# How to screen crystals of space group P6_3/m for a target maximum zone-centre phonon frequency without LO shift

This search goes through 11 crystals of space group P6_3/m to find one with a maximum zone-centre phonon frequency without LO shift of 178.89 cm⁻¹, within 30.00 cm⁻¹. The maximum zone-centre phonon frequency without LO shift is calculated with PBE in the unnamed plane-wave code, one candidate at a time. Since the volume per atom of each candidate was calculated earlier, we can list it right away:

| candidate | volume per atom (Å³) |
|---|---|
| Sc2P3H3O9 | 14.50 |
| Sn3Sb4 | 40.03 |
| Hf3Ru2 | 19.89 |
| Sn3N4 | 17.16 |
| InMo3Te3 | 26.45 |
| Si3N4 | 10.63 |
| Ge3P4 | 24.19 |
| Sn3P4 | 30.25 |
| Sc3Ru2 | 19.94 |
| Ge3N4 | 12.73 |
| Ge3As4 | 27.78 |

For crystals of space group P6_3/m, earlier results show a common pattern: when the volume per atom is larger, the maximum zone-centre phonon frequency without LO shift is mostly lower. Let's use that to pick candidates. First on the list is Sn3N4, which gives a maximum zone-centre phonon frequency without LO shift of 731.52 cm⁻¹. Because the result is too high, we choose Ge3P4, whose volume per atom of 24.19 Å³ is larger. Its result is 386.68 cm⁻¹. Using a straight line through the two latest results, the estimate is a volume per atom of about 28.43 Å³. Of the candidates left, Ge3As4 (27.78 Å³) is closest, and its result is 260.02 cm⁻¹. A straight line through the last two results puts the target at a volume per atom of about 30.08 Å³. Among the crystals left, Sn3P4 comes nearest (30.25 Å³), and it gives 356.78 cm⁻¹. Here Sn3P4 breaks the rule of thumb, since its result lies further from the target. This shows that volume per atom is not everything, so we keep searching. Because the result is too high, we choose Sn3Sb4, whose volume per atom of 40.03 Å³ is larger. Its result is 164.60 cm⁻¹. This is the crystal we were looking for, so the search is finished.